The task: find one of 13 crystals of space group C2/m that contain oxygen whose longitudinal speed of sound is 8.91 km/s, within 0.20 km/s. We calculate candidates one by one with rigid-ion Morse in LAMMPS. Here is the mean nearest-neighbour distance of each candidate, as known from earlier calculations.

```
candidate     mean nearest-neighbour distance (Å)
Mg6ZnO7                                      2.11
Sr4GeSnO8                                    2.11
Ti2SiGeO8                                    1.87
ZrSi2GeO8                                    1.82
GeO2                                         1.86
Al4GeO8                                      1.76
Ba4ZrSnO8                                    2.25
Mg3Zn2O5                                     2.10
Si6GeSnO16                                   1.80
Mg5ZnSi2O10                                  1.79
Mg2Zn2SiSnO8                                 1.91
Mg2SiGeO6                                    1.89
LiAlCo2O4                                    1.97
```

Earlier results for crystals of space group C2/m that contain oxygen show that those with a larger mean nearest-neighbour distance mostly have a lower longitudinal speed of sound. We use this to guide the choice.

We start with GeO2. The result is 7.96 km/s.

The value falls short. We choose Al4GeO8, whose mean nearest-neighbour distance of 1.76 Å is smaller. The calculation yields 8.97 km/s.

That matches the target of 8.91 km/s, and we stop here after two runs.